# Target band gap: candidates among crystals that contain aluminium

We search 9 crystals that contain aluminium for a band gap of 2.8 eV, allowing 0.1 eV. The band gap of each candidate is computed separately with PBE0 in VASP 6.6.1. Before these calculations, all structures were relaxed with a different method, LDA. The known mean atomic mass of all candidates is listed in the following table.

| candidate | mean atomic mass (u) |
|---|---|
| Al2InBAs4 (Pm) | 59.91 |
| AlInO3 (R3c) | 37.96 |
| YAlO3 (P3m1) | 32.78 |
| ScAlGaInO6 (R3) | 35.25 |
| ScAl2InO6 (R3) | 30.97 |
| AlGa2In3N6 (P31m) | 49.58 |
| TaAlO4 (I-4m2) | 45.32 |
| Al2CS (R3m) | 24.51 |
| AlIn4As2P3 (Cm) | 72.90 |

Candidates are chosen using a trend seen in earlier results for crystals that contain aluminium. Those with a higher mean atomic mass mostly show a smaller band gap.

The first result, for AlInO3, is 5.0 eV.

This is too high, so the next candidate has a higher mean atomic mass: Al2InBAs4, with 59.91 u. It gives 1.9 eV.

Linear estimate from the last two results: a mean atomic mass of about 53.54 u. The nearest remaining candidate, AlGa2In3N6 at 49.58 u, gives 2.5 eV.

A linear estimate from the last two results gives a mean atomic mass of about 44.42 u. The closest remaining candidate is TaAlO4, at 45.32 u, which yields 4.5 eV.

The search ends without a match. From the results so far and the rule that guided the search, the wanted crystal should have a mean atomic mass between 45.32 u and 49.58 u, but none of the untried candidates lies in that range. The closest result was that of AlGa2In3N6, at 2.5 eV.